Let's search 11 films that contain aluminium for one whose electron affinity comes to 4.16 eV, within 0.05 eV, calculating one candidate at a time with PBE in VASP 6.6.1.

Here is the band gap for every candidate, taken from earlier calculations:

```
candidate         crystal structure                     film  band gap (eV)
Al2InN3(11-20)                    –  10 Å, In at the surface          1.117
Al2InSb3(010)                  Imm2                   20.2 Å          0.642
AlInCu2O4(11-20)              P-3m1                    7.8 Å          0.300
Sc3AlIn2N6(100)                C2/m                    6.8 Å          1.356
AlBN2(010)                       Cm                    6.7 Å          1.913
Al3As2N(100)                  I-4m2                    7.5 Å          0.466
AlGaSe3(010)                     Cc                    6.8 Å          1.524
AlSb(10-10)                wurtzite                    3.8 Å          1.809
YSc2Al2N5(100)                 C2/m                   18.4 Å          0.573
AlGaIn2As4(010)                  Cm                   10.5 Å          0.862
Al3Ga2As3P2(100)               Imm2                    4.0 Å          1.928
```

Here is what guides the choice: among films that contain aluminium, a larger band gap mostly goes with a smaller electron affinity, going by earlier results.

Starting with AlBN2(010), we get an electron affinity of 3.05 eV.

The result lies below the target. The next candidate therefore has a smaller band gap, namely AlGaIn2As4(010) at 0.862 eV, and gives 4.13 eV.

So this is the crystal we were looking for.